One candidate at a time, PW91 calculations in VASP are used to find which of 12 crystals that contain lead reaches a minimum direct gap of 2.48 eV, to within 0.10 eV. The crystal structures had been relaxed beforehand with PBEsol.

Known mean atomic masses of the candidates:

| candidate | structure | mean atomic mass (u) |
|---|---|---|
| Hf2SnPb3O9 | P4/mmm | 82.75 |
| SrHf2PbSe6 | Amm2 | 112.56 |
| HfAl2PbO6 | R32 | 53.56 |
| PbSO4 | Pmn2_1 | 50.54 |
| CdPb2SeS2 | P-3m1 | 111.65 |
| CaPbF4 | R-3m | 53.88 |
| SrHf2PbO6 | Amm2 | 74.78 |
| Sr2ZrPbO6 | Amm2 | 56.97 |
| Sr2HfPbO6 | P4/mmm | 65.69 |
| Pb3TeSeS | P3m1 | 143.37 |
| Ti2SnPb3O9 | P4/mmm | 65.34 |
| ZrTiPb2O6 | P4mm | 64.95 |

Earlier results for crystals that contain lead show that those with a higher mean atomic mass mostly have a smaller minimum direct gap. This trend, which holds for crystals that contain lead, was used to guide the choice. First run, Pb3TeSeS: minimum direct gap 0.42 eV. Since the result is too low, SrHf2PbSe6 follows, its mean atomic mass being lower at 112.56 u. It gives 0.50 eV. The value falls short of the target. A lower mean atomic mass is chosen, that of SrHf2PbO6 (74.78 u), giving 3.60 eV. A straight line through the last two results puts the target at a mean atomic mass of about 88.43 u. Of those left, Hf2SnPb3O9 comes nearest (82.75 u) and gives 2.54 eV. With this result the search ends, since this crystal is the one being looked for.